Target: a minimum optical phonon frequency of 87.82 cm⁻¹ (tolerance 0.50 cm⁻¹) for Ba2SnO4 (I4/mmm), to be reached by adjusting the biaxial strain in the (001) plane. Method PBE, code VASP. Only the settings -3.6, -2.4, -1.2 and 0 % are available for runs.

A first calculation at -3.6 % yields 94.06 cm⁻¹. Too high at the extreme setting, so the next run moves inward. At -2.4 % the result is 91.39 cm⁻¹. From the last two runs, a linear estimate gives roughly -0.8 %. The closest setting that can be used is -1.2 %. It yields 88.10 cm⁻¹. This matches the target within tolerance. Three runs in total.